This brief records a search for the strain along [001] under uniaxial stress that brings the uniaxial stress of HfTi2V3N6 (C2/m) to -11.291 GPa, to within 1.000 GPa, using PET-OMAD-S as implemented in UPET. Only the settings -2, -1, +1 and +2 % are accessible to the calculations.

The search begins at +1 %, which gives 4.474 GPa. At this stage the result is too high. It is known that more stretching needs more tensile stress. The search therefore moves to -1 %, where the value is -5.365 GPa. From the last two runs, a linear estimate puts the target at approximately -2.2 %. The nearest setting that can be used is -2 %, which gives -11.408 GPa. The value is sufficiently close to the target of -11.291 GPa, and the search is complete after three runs.